Goal: find the biaxial strain in the (001) plane that gives CdSiP2 (I-42d) a minimum direct gap of 1.944 eV, to within 0.010 eV. Method: HSE06 in the unnamed code. The setting is limited to a fixed set. It can take -1.5, -0.75, 0, +0.75 and +1.5 %, and nothing in between.

We start at -0.75 %. The result is 2.091 eV. The result lies above the target. To see which way to move, we run at +0.75 %. The value there is 1.943 eV. The result lies within the tolerance, so the search is over.